Find the biaxial strain in the (0001) plane for which the volume per atom of RbBe2BO3F2 (R32) equals 12.523 Å³, within 0.020 Å³. The calculations use PET-OMat-S+D3(BJ) and run in UPET. The allowed settings are -3.6, -2.4, -1.2 and 0 %. We cannot run a calculation at any other setting.

Start with 0 %. The calculation returns 12.649 Å³. We have a value that is too high. It is known that stretching a crystal usually gives it more volume. This points to -2.4 % as the next setting. That run gives 12.389 Å³.

A straight line through the last two runs reaches the target at about -1.2 %. The nearest setting available is -1.2 %. It gives 12.513 Å³. The target of 12.523 Å³ is reached within the tolerance. The search ends after three runs.